At what strain along [0001] under uniaxial stress does the Fermi velocity of Li (R-3m) come to 7.661 ×10⁵ m/s? A result within 0.006 ×10⁵ m/s is accepted, and each run is made with LDA in Quantum ESPRESSO. The calculations were performed on structures previously relaxed with PBEsol. It is assumed that runs are possible at -1, 0, +1 and +2 % and at no other settings.

A first run is made at 0 %, and a value of 7.567 ×10⁵ m/s is obtained. The value falls short of the target, but one run does not show which way to go. A further run at −1 % is made, and 7.538 ×10⁵ m/s is obtained. The last step went the wrong way, so the setting is moved to the other side, to +1 %. This gives 7.607 ×10⁵ m/s. A straight line through the last two runs reaches the target at about +2.6 %. The nearest available setting is +2 %, which gives 7.661 ×10⁵ m/s. The value of 7.661 ×10⁵ m/s at +2 % is close enough to 7.661 ×10⁵ m/s, so no further runs are required.

In the table that follows, the runs are reproduced in the sequence in which they were carried out.

| strain (%) | mean Fermi velocity (×10⁵ m/s) |
|---|---|
| 0 | 7.567 |
| −1 | 7.538 |
| 1 | 7.607 |
| 2 | 7.661 |